**Among crystals that contain niobium, a crystal with a given formation energy**

One at a time, 12 crystals that contain niobium are calculated with PBEsol in GPAW until one shows a formation energy of -2.5542 eV/atom, within 0.1000 eV/atom.

Values of the volume per atom for all candidates are available from earlier calculations and appear below.

| candidate | structure | volume per atom (Å³) |
|---|---|---|
| NbMo3 | Cmmm | 15.8 |
| NbWMo2 | Heusler | 15.8 |
| Ti2Ta2NbCo5 | P4/mmm | 13.2 |
| ZrNbC2 | R-3m | 11.8 |
| ZrTaNbGa9 | Cm | 16.0 |
| NbMo3N4 | P2/m | 9.9 |
| NbMoSiC | Pmm2 | 13.3 |
| NaCaHfNbO6 | F-43m | 12.9 |
| NbVO4 | Cmmm | 10.8 |
| ZrTiNb2Si4 | Pmm2 | 15.7 |
| NbAl6W | P4/mmm | 15.3 |
| Ti3Nb3Al2C4 | P-3m1 | 12.8 |

Earlier results for crystals that contain niobium show that those with a larger volume per atom mostly have a higher formation energy, which guides the choice among these candidates.

For Ti2Ta2NbCo5, the first candidate, the result is -0.2358 eV/atom. With the result above the target, NbVO4 is chosen for its smaller volume per atom of 10.8 Å³. It gives -2.5377 eV/atom. The crystal thus meets the target within the tolerance, and the search ended.